The question here is at which strain along [001] under uniaxial stress the transverse strain of SiGeN2O (Cm) reaches 0.20 %, within 0.03 %. Calculations with PET-OMAD-S in UPET answer it. One thing to be aware of is that the setting cannot be varied freely. Runs are possible at -2.4, -1.2, +1.2 and +2.4 % and at no other values.

Starting at +1.2 %, the value is −0.17 %. The current result is too low, and a crystal that is stretched in one direction usually shrinks across it. Putting those two together, the next setting to try was −1.2 %. It gave 0.19 %. That is within the tolerance, so the search stops here.